Tuning the lattice parameter a of Ti3GeC2 (P6_3/mmc) by pressure

Task: find the pressure at which the lattice parameter a of Ti3GeC2 (P6_3/mmc) reaches 3.094 Å, within 0.002 Å. Calculations with PET-OMat-S in UPET answer this. Permitted settings for the runs are 0, 1.5, 3 and 4.5 GPa. Intermediate values are not available.

The search begins at 0 GPa, with a result of 3.099 Å. The value is too high. Since pressure usually shortens the lattice parameters, the next run uses 3 GPa, which gives 3.082 Å.

The last two runs, joined by a straight line, meet the target at roughly 0.9 GPa. The next run is at 1.5 GPa: 3.091 Å. Look at 0 GPa and 1.5 GPa. No other setting lies between them. The target of 3.094 Å falls between their results. But both results miss the tolerance. So the search ends with 1.5 GPa as the closest, at 3.091 Å. Drawing a straight line between the two results gives about 0.9 GPa.